Finding the biaxial strain in the (100) plane that gives ZrSiO4 (I4_1/amd) a chosen minimum direct gap

Task: find the biaxial strain in the (100) plane at which ZrSiO4 (I4_1/amd) has a minimum direct gap of 4.75 eV, give or take 0.01 eV. Each run uses rev-vdW-DF2 in CP2K. The calculations used structures already relaxed with a different method, PBE. Calculations can be run at -1.5, 0, +1.5 and +3 %, and at no other setting.

At 0 %, the starting point, the value is 4.65 eV.

The result lies below the target, and one run gives no direction. So we also run at +3 %, which gives 4.47 eV.

On a straight line through the last two results, the target lies at about −1.7 %. At −1.5 %, the nearest available setting, we get 4.75 eV.

The result falls within the tolerance. No further runs are needed.